Below, the share of In replaced by Al is varied for GaIn2As3 (Cc) until its band gap lies within 0.07 eV of 1.35 eV. The calculations were done in VASP with PBEsol. Keep in mind that runs exist for 0, 25, 50, 75 and 100 % only.

A first calculation at 25 % yields 0.17 eV. This value is too low. With only one run we cannot tell in which direction to move, so we try 75 % next and get 0.97 eV. A straight line through the two latest points meets the target at roughly 99 %, so the next run is at the nearest available setting, 100 %. It yields 1.34 eV. That is close enough to the target of 1.35 eV, and the search ends after three runs.

For reference, all of these runs are collected in the following table, in the order they were carried out.

| share replaced (%) | band gap (eV) |
|---|---|
| 25 | 0.17 |
| 75 | 0.97 |
| 100 | 1.34 |